Among 11 crystals of four elements, one with a transverse speed of sound of 2.186 km/s, within 0.090 km/s, is sought. Calculations with MACE-MPA-0 in MACE 0.3.16 are run one candidate at a time.

We start from known values of the mean nearest-neighbour distance. Earlier calculations give them for all candidates, as listed below.

<table>
<tr><th>candidate</th><th>mean nearest-neighbour distance (Å)</th></tr>
<tr><td>Ti6AlSnC2 (Fm-3m)</td><td>2.27</td></tr>
<tr><td>In4Au4Sn3Sb (Pm)</td><td>2.90</td></tr>
<tr><td>YSc2In2N5 (R-3m)</td><td>2.33</td></tr>
<tr><td>HfWMo2N4 (P3m1)</td><td>2.20</td></tr>
<tr><td>Cd2AgCCl (P4/mmm)</td><td>2.46</td></tr>
<tr><td>La2ScGaO6 (P4/mmm)</td><td>2.13</td></tr>
<tr><td>Sr2NbSnO6 (P4/m)</td><td>2.18</td></tr>
<tr><td>ScAl2InSe6 (R3)</td><td>2.60</td></tr>
<tr><td>Mg2ZnCdTe4 (R3m)</td><td>2.78</td></tr>
<tr><td>La3Al2CoO9 (P4/mmm)</td><td>2.07</td></tr>
<tr><td>Ba2AlSbO6 (P4/mmm)</td><td>2.16</td></tr>
</table>

We choose candidates using a trend in earlier results for crystals of four elements. In these, the transverse speed of sound is mostly lower when the mean nearest-neighbour distance is larger.

We start with Ba2AlSbO6, which gives 3.707 km/s.

Too high. A crystal with a larger mean nearest-neighbour distance is next. ScAl2InSe6 has 2.60 Å and gives 2.203 km/s.

This matches the target of 2.186 km/s. The search stops with this crystal.